**Matching a desired band gap across crystals that contain hafnium**

Calculations with Quantum ESPRESSO 7.5 at the LDA level are applied to 13 crystals that contain hafnium, one at a time, to find a crystal whose band gap is 2.74 eV within 0.20 eV. The structures had been optimised beforehand with PBEsol, a different method from that of the present calculations. The following table records the mean atomic mass, already known for every candidate.

<table>
<tr><th>candidate</th><th>structure</th><th>mean atomic mass (u)</th></tr>
<tr><td>CaLa2HfO6</td><td>P2_1/c</td><td>59.2</td></tr>
<tr><td>ZrHf2SnO8</td><td>P1</td><td>57.9</td></tr>
<tr><td>HfTiW2Mo2</td><td>Imm2</td><td>131.0</td></tr>
<tr><td>Hf2V2N3</td><td>R3m</td><td>71.6</td></tr>
<tr><td>HfSnO4</td><td>Pmma</td><td>60.2</td></tr>
<tr><td>HfTi3O8</td><td>P2/m</td><td>37.5</td></tr>
<tr><td>SrHfO3</td><td>R3m</td><td>62.8</td></tr>
<tr><td>Zr3HfO8</td><td>P-42m</td><td>48.3</td></tr>
<tr><td>HfSiC2</td><td>P3m1</td><td>57.6</td></tr>
<tr><td>HfTeO</td><td>P3m1</td><td>107.4</td></tr>
<tr><td>Sr3Hf2SnO9</td><td>P-3m1</td><td>58.8</td></tr>
<tr><td>Hf2SiGeO8</td><td>C2</td><td>48.8</td></tr>
<tr><td>HfMoN2</td><td>P-6m2</td><td>75.6</td></tr>
</table>

Earlier results for crystals that contain hafnium show that those with a higher mean atomic mass mostly have a smaller band gap, and this trend guided the choice of candidates.

The first candidate is Hf2SiGeO8, whose band gap comes out as 4.52 eV. As the result exceeds the target, the search turns to a crystal with a higher mean atomic mass, namely Hf2V2N3 (71.6 u), and obtains 0.00 eV. Drawing a straight line through the two most recent results places the target at a mean atomic mass of roughly 57.8 u, which leads to ZrHf2SnO8 (57.9 u) and a result of 3.31 eV. On a linear estimate from the two latest results, the target corresponds to a mean atomic mass of roughly 60.3 u, so HfSnO4 (60.2 u), the closest of those left, is calculated next and yields 2.83 eV. This crystal is therefore the one that was sought, and the search ended there.